### Finding the share of In replaced by Ga that gives ScInN2 (P3m1) the band gap we want

We want the share of In replaced by Ga at which the band gap of ScInN2 (P3m1) reaches 2.39 eV, within 0.06 eV, and we find it with PBEsol0 calculations in the unnamed plane-wave code. We don't relax the structures in these runs. That step uses PBEsol, a different method, and happens first. Here the calculations cover 0, 33.3, 66.7 and 100 % and no other settings.

At 100 %, our first calculation gives 4.10 eV. Starting at an end of the range, we get a value that is too high. That leaves one direction to search in. 66.7 % comes next and gives 3.03 eV. We take a linear estimate through the last two runs: about 47 %. The nearest available setting, 33.3 %, gives 2.54 eV. That step goes the right way but not far enough, so we push on to 0 %, which gives 2.38 eV. This one lands close enough to 2.39 eV, inside the tolerance, and the search ends. An interpolation between the runs gives about 2.1 % for exactly 2.39 eV.